To find which of 13 crystals of space group C2/c reaches a formation energy of -2.6948 eV/atom to within 0.1000 eV/atom, candidates were calculated in turn using r2SCAN as implemented in GPAW.

The candidates are listed below together with their known mean atomic masses.

| candidate | mean atomic mass (u) |
|---|---|
| AgSbS2 | 73.4 |
| HfPt2SnS8 | 78.7 |
| HfZn3AlGa2 | 77.3 |
| SbO2 | 51.3 |
| SrTe2C2N2 | 56.4 |
| YSc2In2N5 | 47.8 |
| MgZnSi2O6 | 24.2 |
| ScTaO4 | 48.3 |
| LaNbO4 | 49.3 |
| ZrTa2C3 | 81.5 |
| VZnF5 | 30.2 |
| PdP2 | 56.1 |
| Pd3Ir | 127.9 |

Earlier results for crystals of space group C2/c show that those with a higher mean atomic mass mostly have a higher formation energy, and this trend guided the choice.

The first candidate is ZrTa2C3, whose formation energy comes out as -0.8725 eV/atom. Since the value exceeds the target, the next candidate is YSc2In2N5, whose mean atomic mass is lower at 47.8 u. Its result is -1.2074 eV/atom. Too high a value calls for a lower mean atomic mass, so MgZnSi2O6, with 24.2 u, follows and gives -2.7204 eV/atom. This crystal is therefore the one that was sought, and the search ended there.